The aim is to find the uniaxial strain along y at which BeO (wurtzite) has a band gap of 8.79 eV to within 0.02 eV, using r2SCAN in the unnamed code. Only -5.69, -3.33, 0 and +0.87 % can be used as settings for the runs.

At 0 % the result is 8.55 eV. This falls short of the target. To find the direction, a second run at +0.87 % was needed, and it gives 8.44 eV. The last two points, joined by a straight line, meet the target at about -1.90 %. We used -3.33 %, the nearest setting, which gives 8.78 eV. That meets the tolerance, and the search finishes after three runs.